The aim was a band gap of 1.37 eV for Ge3SnBr8 (P-6m2), within 0.04 eV, by adjusting the biaxial strain in the (0001) plane. All runs were rev-vdW-DF2 calculations in Quantum ESPRESSO. The calculations can only be run at -4.5, -3, -1.5 and 0 %.

Starting at 0 %, I obtained 1.69 eV. The first run used a setting at one end of the range, and its result was too high. That leaves only the settings on one side, so I tried −3 % next, which gave 1.28 eV. The runs at −3 % and 0 % lie on either side of the target. A run at −1.5 %, between the two, gave 1.49 eV. So the search ends without a match. The target, 1.37 eV, falls between the results for the neighbouring settings −3 % and −1.5 %, and neither is within the tolerance. The closest result is 1.28 eV, for −3 %. On a straight line between the two, the target would be met at about −2.4 %.